We run UPET 0.3.1 with PET-OMAD-S on Ti2AlGa (Pmmm) and change the biaxial strain in the (001) plane until the in-plane stress lands on 2.072 GPa, within 0.400 GPa. We can only run calculations at -2, -1, +1 and +2 %, so those are the settings we have to work with.

Running first at −2 %, we get −3.832 GPa.
Right now we are too low. Here the physics helps: more stretching needs more tensile stress. That points us to −1 %, which gives −1.934 GPa.
We take a linear estimate through the last two runs: about +1.1 %. The nearest available setting, +1 %, gives 1.944 GPa.
That is within the tolerance, so we stop here after three runs.